Target: a strain normal to the plane of 1.53 % ± 0.20 % for VO2 (I4/mmm). The setting varied is biaxial strain in the (100) plane, and each run is a MACE-MPA-0 calculation in MACE. The available settings are limited to -1, -0.5, +0.5 and +1 %.

At +1 %, the starting point, the result is −1.72 %. It is known that a crystal that is stretched in a plane usually gets thinner across it. As the value at this point was too low, −0.5 % was chosen next and returned 0.84 %. A straight line through the last two runs reaches the target at about −0.90 %. The nearest available setting is −1 %, which gives 1.66 %. The value is accepted, being within the tolerance, and the search ends.